## Search over shear strain ε_xy for a set energy above the undeformed crystal of Au (fcc)

The question is which shear strain ε_xy brings the energy above the undeformed crystal of Au (fcc) to 3.1 meV/atom, within 0.2 meV/atom. Calculations with LDA in the unnamed plane-wave code answer it. Runs are possible only at +0.29, +0.57, +0.86, +1.14, +1.43, +1.71 and +2 %.

Run one is at +1.14 %. It gives 1.1 meV/atom.

So far the result is too low. Since the energy rises as the crystal is deformed further, the next setting is +2 %. It gave 3.1 meV/atom. This is within the tolerance. The search ends.